The maximum zone-centre phonon frequency without LO shift of SrTiO3 (cubic perovskite) as a function of biaxial strain in the (110) plane

For SrTiO3 (cubic perovskite), we search for the biaxial strain in the (110) plane that gives a maximum zone-centre phonon frequency without LO shift of 525 cm⁻¹ within 1 cm⁻¹. The runs use PBEsol in Quantum ESPRESSO 7.5. Calculations are available only at 0, +0.8, +1.6 and +2.4 %.

Run one uses 0 % and gives 532 cm⁻¹.

The search began at an end of the available settings. That result exceeds the target. The next candidate is +1.6 %, on the only side left. It yields 526 cm⁻¹. The tolerance is met, and the search ends here.